At which thickness of a film with (100) faces does the mean nearest-neighbour distance of WMo5 (C2/m) reach 2.3252 Å, within 0.0100 Å? We answer this with SevenNet-0 calculations in SevenNet 0.13.0. We can only run the calculations at 3.8, 7.7, 11.5 and 15.4 Å.

We start at 11.5 Å and get 2.5412 Å. Since the value is too high and one run cannot tell the direction, we also run at 3.8 Å. The result is 2.3243 Å. This meets the target of 2.3252 Å within the tolerance. The search is complete.